Locating the strain along [100] under uniaxial stress that yields a desired density of states near the Fermi level for TaGaNi3Cu3 (Pmmm)

For TaGaNi3Cu3 (Pmmm), we vary the strain along [100] under uniaxial stress until the density of states near the Fermi level matches 0.989 states/eV per atom to within 0.005 states/eV per atom, calculated with PBEsol in VASP 6.6.1. No setting other than -2.4, -1.6, -0.8 and 0 % can be sampled.

The first run, at 0 %, gives 0.954 states/eV per atom. The first run used a setting at one end of the available range and gave a value below the target, so only settings on one side remain. The next run, at −0.8 %, gives 0.989 states/eV per atom. The search is complete after two runs, since this value matches the target within the tolerance.